At which thickness of a film with (110) faces does the surface energy of Nb5CN4 (I4/m) come to 1.84 J/m², within 0.01 J/m²? This was determined from PBEsol calculations in the unnamed plane-wave code. Within this study, runs can be made at 4.9, 9.9, 14.8 and 19.7 Å and at no other setting.

Our initial setting of 4.9 Å gives 1.99 J/m². 9.9 Å was tried next, because the first run, made at the end of the range of settings, gave a value that was too high and left candidates on one side only. It gave 1.84 J/m². Since this result is within the tolerance, no further runs were needed. In total, the search took two runs.